We look for a crystal with a surface energy of 0.71 J/m² within 0.07 J/m² among 12 films with (111) faces. Each candidate gets its own PET-OMat-S calculation in UPET 0.3.1.

For each candidate, the table gives the mean nearest-neighbour distance known from earlier calculations.

| candidate | crystal structure | film | mean nearest-neighbour distance (Å) |
|---|---|---|---|
| Fe3Pd(111) | Cu3Au type | 6.5 Å | 2.5563 |
| Fe3Pt(111) | Cu3Au type | 4.3 Å | 2.5428 |
| Ni3Cu(111) | Cu3Au type | 6.0 Å | 2.4666 |
| Ba(111) | fcc | 14.3 Å | 4.4489 |
| Cr(111) | bcc | 5.7 Å | 2.3811 |
| CeB6(111) | Pm-3m | 7.1 Å | 1.8071 |
| CuRu3(111) | Cu3Au type | 4.3 Å | 2.5287 |
| Rb2S(111) | antifluorite | 9.0 Å | 3.3976 |
| Au(111) | fcc | 7.1 Å | 2.9384 |
| K2PtBr6(111) | Fm-3m | 12.2 Å | 2.7355 |
| Pd(111) | fcc | 15.9 Å | 2.7830 |
| MnPt3(111) | Cu3Au type | 11.3 Å | 2.7416 |

To choose candidates, we use a trend from earlier results: among films with (111) faces, a larger mean nearest-neighbour distance mostly comes with a lower surface energy.

Cr(111) comes first. Its surface energy is 3.57 J/m². That is too high, so we take a crystal with a larger mean nearest-neighbour distance: Ba(111), with 4.4489 Å. It gives 0.18 J/m². Since the value is too low, we choose Rb2S(111), with a smaller mean nearest-neighbour distance of 3.3976 Å, and obtain 0.15 J/m². With Rb2S(111), the value moves the wrong way, which shows that the mean nearest-neighbour distance is not the only factor. We keep searching. We need a smaller mean nearest-neighbour distance and take Au(111), with 2.9384 Å. It returns 0.66 J/m². That matches the target 0.71 J/m² within the tolerance, and the search stops at this crystal after four runs.